# Finding the biaxial strain in the (100) plane that gives NiCu (P4/mmm) a chosen minimum optical phonon frequency

Suppose we want the minimum optical phonon frequency of NiCu (P4/mmm) to be 155.7 cm⁻¹, within 2.0 cm⁻¹. At which biaxial strain in the (100) plane does this happen? We find out through calculations with PBE, run in the unnamed plane-wave code. Only 0, +1.5, +3 and +4.5 % are available as settings for the runs, and any answer must be chosen from among them.

Our first calculation, at 0 %, yields 187.4 cm⁻¹. Since the first run sat at the edge of the available settings and its value was too high, all remaining candidates lie on one side. Of these, +1.5 % comes next, and it gives 177.0 cm⁻¹. A linear estimate from the last two runs points to roughly +4.6 %. The nearest setting we can use is +4.5 %, which gives 156.4 cm⁻¹. This is close enough to 155.7 cm⁻¹ to count as a match, so no further runs are needed. In total we made three runs.